I searched 11 crystals that contain ruthenium for one with a maximum zone-centre phonon frequency without LO shift of 402 cm⁻¹, allowing 10 cm⁻¹ either way. The maximum zone-centre phonon frequency without LO shift of each candidate came from a separate PET-OMat-S calculation in UPET. Here is the mean nearest-neighbour distance of each candidate, taken from earlier calculations:

| candidate | structure | mean nearest-neighbour distance (Å) |
|---|---|---|
| Ti3Al3Ru2 | Pmm2 | 2.62 |
| BaRu2Sb2S | P4/mmm | 2.64 |
| La3Fe4Ru4B6 | Fmm2 | 2.25 |
| AlNiRhRu | F-43m | 2.57 |
| Co2Pd2RuSi5 | P4mm | 2.49 |
| PdRuSi2 | Pmn2_1 | 2.43 |
| TaInCoRu | P4mm | 2.68 |
| Ru6SiGe | P4/mmm | 2.66 |
| PtRuSiGe | P4mm | 2.50 |
| Fe2NiRu2 | I4mm | 2.56 |
| ZrPtRuSi2 | I-4m2 | 2.50 |

A helpful pattern from earlier work on crystals that contain ruthenium is that those with a larger mean nearest-neighbour distance mostly have a lower maximum zone-centre phonon frequency without LO shift. We can use that to decide which candidate to try. For the first run I took Ti3Al3Ru2, and the result is 363 cm⁻¹. The result is below the target. I therefore moved to a crystal with a smaller mean nearest-neighbour distance, namely AlNiRhRu (2.57 Å), which gives 313 cm⁻¹. This time the rule of thumb failed: AlNiRhRu ended up further from the target. Clearly there is more to it than the mean nearest-neighbour distance, but the search continues. Since the value falls short, the next candidate is Co2Pd2RuSi5, whose mean nearest-neighbour distance of 2.49 Å is smaller. The result is 402 cm⁻¹. This is close enough to the target of 402 cm⁻¹, so the search ends here, after three runs.